AlN (rock salt): reaching a target ionisation energy by varying the thickness of a film with (001) faces

Our aim is an ionisation energy of 5.76 eV for AlN (rock salt), within 0.01 eV, by choosing the thickness of a film with (001) faces. We find the right setting through HSE06@PBE calculations done with GPAW. Before these calculations, the structures were relaxed with a different method, r2SCAN. Keep in mind that runs are possible at 4, 6.1, 8.1 and 10.1 Å and at no other settings.

At 8.1 Å, the first calculation yields 5.65 eV. We are too low so far, but one point alone does not show the direction. A run at 4 Å gives 5.77 eV. This is within the tolerance, so the search ends here.